The share of As replaced by P at which the lattice parameter a of AlGa3In2As6 (C2) reaches 5.700 Å, within 0.010 Å, was determined from PET-MAD-S 1.6+D3(BJ) calculations performed with UPET. The available settings are restricted to 0, 16.7, 50, 83.3 and 100 %.

At 16.7 %, a value of 5.764 Å was obtained.

As the result exceeded the target and one run does not indicate the direction, a second calculation was performed at 83.3 %, yielding 5.626 Å.

A straight line through the last two runs reaches the target at about 48 %. The nearest available setting, 50 %, gave 5.694 Å.

Agreement within the tolerance was thereby reached after three runs, and the search was ended.